A wanted band gap among crystals that contain tin

The search covers 10 crystals that contain tin. Goal: a band gap of 2.8 eV, within 0.1 eV. Each candidate is run separately with mBJ in VASP. These calculations used structures already relaxed with rev-vdW-DF2. Candidates with their known mean atomic mass:

| candidate | structure | mean atomic mass (u) |
|---|---|---|
| CdSnO2 | Cm | 65.8 |
| CdSnO2 | P4/nmm | 65.8 |
| GeSn3O4 | C2/m | 61.6 |
| GeSnSe2 | Pma2 | 87.3 |
| MgSnO2 | P4/nmm | 43.8 |
| SnSe | Cmcm | 98.8 |
| SrSnO2 | P4mm | 59.6 |
| GeSnO2 | Pma2 | 55.8 |
| CdSnO2 | P2_1/m | 65.8 |
| ZnSnO2 | P2_1/m | 54.0 |

The choice rests on earlier results for crystals that contain tin. There, the band gap is mostly smaller where the mean atomic mass is higher. SrSnO2 comes first, with a band gap of 1.3 eV. Too low. A crystal with a lower mean atomic mass comes next: MgSnO2, at 43.8 u. It gives 2.8 eV. Done in two runs: this crystal is the one that was looked for.